Problem: which of 8 crystals of space group P6_3mc has a band gap of 0.810 eV, within 0.080 eV? The band gap is calculated with LDA (VWN) in FLEUR MaX-R8.1, one candidate at a time. Before these calculations, the structures were relaxed with rev-vdW-DF2. The mean atomic mass is already known for each candidate and is listed below.

| candidate | mean atomic mass (u) |
|---|---|
| BiTeCl | 124.0 |
| NbTeSe | 99.8 |
| LaTeCl | 100.7 |
| PbS | 119.6 |
| SbTeCl | 94.9 |
| MoTeSe | 100.8 |
| PbBr2 | 122.3 |
| SnS | 75.4 |

In earlier results for crystals of space group P6_3mc, the mean atomic mass and the band gap mostly rise together: a higher mean atomic mass, a larger band gap. This trend guides the search among the candidates.

The first candidate is LaTeCl. Its band gap comes out at 2.075 eV. Since the value exceeds the target, we move to a lower mean atomic mass and take SnS, whose mean atomic mass is 75.4 u. The result is 0.000 eV. Since the value is below the target, we move to a higher mean atomic mass and take SbTeCl, whose mean atomic mass is 94.9 u. The result is 0.811 eV. This is the crystal that was looked for. The search took three runs.